Selecting crystals that contain copper by formation energy

Target: a formation energy of −0.14 eV/atom (within 0.02 eV/atom) among 11 crystals that contain copper. Candidates are calculated one at a time with PBEsol using GPAW 26.7.0.

For each candidate, the volume per atom is known from earlier calculations:

```
candidate     structure  volume per atom (Å³)
Ti2Cu5AgMo2        P4mm                 13.81
CuPt               R-3m                 13.46
Cu2AuCl3         Cmc2_1                 19.51
Y4Mg2Ni2CuAg       Amm2                 20.82
Ce2ZnCu3             Cm                 17.82
InCuTe2           I-42d                 29.44
InCoCu         P6_3/mmc                 13.93
NbCo3Cu3Ru        P-4m2                 11.97
Cu7Pd              Pmm2                 11.94
CuSbTe2O8            Pm                 16.19
Ta2CuRu          I4/mmm                 15.01
```

In earlier results for crystals that contain copper, those whose volume per atom is larger mostly have a lower formation energy. The selection follows this rule, restricted to crystals that contain copper.

1. The first candidate is InCoCu, with a formation energy of 0.16 eV/atom.
2. Above target, so a larger volume per atom is needed. Y4Mg2Ni2CuAg, at 20.82 Å³, gives −0.34 eV/atom.
3. Drawing a straight line through the last two results gives a volume per atom near 18.06 Å³. Ce2ZnCu3, with 17.82 Å³, is the closest left and gives −0.14 eV/atom.

This crystal is the one sought, and the search ends after three runs.